## Density of ZrHfSe4 (I-4m2) as a function of pressure

The aim was to find the pressure at which the density of ZrHfSe4 (I-4m2) reached 7.040 g/cm³, within 0.030 g/cm³. This was answered with PBEsol calculations in GPAW. Runs were possible only at the following settings: 0, 1.5, 3 and 4.5 GPa.

A first run at 0 GPa gave 6.419 g/cm³.
The next setting, 1.5 GPa, was chosen on the side indicated by the fact that pressure raises the density, as the value so far was too low. It gave 6.684 g/cm³.
A linear estimate from the last two runs put the target at about 3.5 GPa. The run was made at 3 GPa, the nearest available, and gave 6.879 g/cm³.
The last two runs, joined by a straight line, met the target near 4.2 GPa. The next run used 4.5 GPa, as near as was available, and gave 7.055 g/cm³.
This was close enough to 7.040 g/cm³, and the search was closed after four runs.

All runs described above are listed below in the order in which they were made.

| pressure (GPa) | density (g/cm³) |
|---|---|
| 0 | 6.419 |
| 1.5 | 6.684 |
| 3 | 6.879 |
| 4.5 | 7.055 |